The task is to find the biaxial strain in the (0001) plane at which the mean nearest-neighbour distance of InAlSb2 (P3m1) reaches 2.6808 Å, within 0.0009 Å. Calculations with PET-OMAD-S+D3(BJ) in UPET answer it. Settings are fixed in advance. They are -1, -0.5, 0, +0.5 and +1 %, and runs are possible at these only.

The search starts at 0 %. The result is 2.6760 Å.

So far the result is too low. Since stretching a crystal usually moves its atoms apart, the search moves to +1 %. That run gives 2.6858 Å.

The last two runs suggest, on a straight line, a setting of about +0.49 %. The nearest available one is +0.5 %. At +0.5 %, the value is 2.6810 Å.

That is close enough to 2.6808 Å. No further runs are needed.